For ZrHfS4 (P-3m1), the biaxial strain in the (0001) plane that brings the minimum direct gap to 2.19 eV within 0.02 eV was sought through calculations with G0W0@PBE in ABINIT 10.8.3. The crystal structures had previously been relaxed with PBE+D3(BJ). The settings available for the runs are limited to 0, +1.5, +3 and +4.5 %.

The calculation at +3 %, the first of the series, gave 2.24 eV. As the value was too high and the direction of change was not yet known, a second run was made at +4.5 %. It gave 2.16 eV. No setting was found to meet the target. Results for +3 % and +4.5 %, which are adjacent among the available settings, enclose 2.19 eV, yet both lie outside the tolerance. Linear interpolation places the target near +3.9 %. The closest result, 2.16 eV, was obtained for +4.5 %.